The question was at which biaxial strain in the (0001) plane the effective hole mass of Y2GaInO6 (P-6m2) reaches 1.14 mₑ, within 0.01 mₑ. It was answered by calculations with PBEsol in VASP 6.6.1. The settings at which runs are possible are limited to -2, -1, 0, +1 and +2 %.

A value of 1.26 mₑ was obtained from the first run, at -2 %. Since the first run already used an extreme setting and its value came out too high, the search could only continue in one direction. The next run was made at 0 %, which gave 1.14 mₑ. This agrees with the target of 1.14 mₑ within the tolerance. In total, two runs were made.